For Fe2Ni (I4/mmm), we search for the thickness of a film with (110) faces that gives a net spin moment per atom of 1.96 μB within 0.01 μB. The runs use PBEsol in VASP 6.6.1. Calculations are available only at 3.5, 5.2, 6.9 and 8.6 Å.

At 3.5 Å, the result is 2.15 μB.

The search began at an end of the available settings. That result exceeds the target. The next candidate is 5.2 Å, on the only side left. It yields 2.06 μB.

The value moved the right way but not far enough. Going on to 6.9 Å gives 2.00 μB.

The last step went the right way but not far enough. The next run, at 8.6 Å, gives 1.96 μB.

The tolerance is met, and the search ends here.

The runs are summarized below in the order performed.

| thickness (Å) | net moment per atom (μB) |
|---|---|
| 3.5 | 2.15 |
| 5.2 | 2.06 |
| 6.9 | 2.00 |
| 8.6 | 1.96 |